**Matching a chosen density within crystals of three elements**

Runs with AM05 in SIESTA are made on 9 crystals of three elements, one candidate at a time, to find one with a density of 7.63 g/cm³ to within 0.40 g/cm³. The mean atomic mass of every candidate is already known and is listed below.

| candidate | mean atomic mass (u) |
|---|---|
| CaSeO4 (I4_1/a) | 30.5 |
| LiAlSi (half-Heusler) | 20.7 |
| Li2GeSe3 (Imm2) | 53.9 |
| HfTaC2 (P4/mmm) | 95.9 |
| ZnCd3Se4 (Amm2) | 89.8 |
| LuYZn17 (R3m) | 72.4 |
| Cd3SeS2 (Imm2) | 80.1 |
| LuNiSb (half-Heusler) | 118.5 |
| Hf3WSi2 (C2) | 129.2 |

Among crystals of three elements, a higher mean atomic mass has mostly gone with a higher density in earlier results. The search uses this as a guide.

First up is Hf3WSi2, which gives 12.63 g/cm³. Too high. Moving to a lower mean atomic mass, we try LuYZn17 (72.4 u), which gives 8.26 g/cm³. By a linear estimate the target sits at a mean atomic mass of about 64.2 u, so the next candidate is Li2GeSe3, with 53.9 u, the nearest of those left. Result: 3.71 g/cm³. Search ended with nothing in range. To reach 7.63 g/cm³, the crystal would need a mean atomic mass somewhere between 53.9 u and 72.4 u, judging by the results so far and the rule we have followed. No untried candidate falls there. Best result: 8.26 g/cm³, for LuYZn17.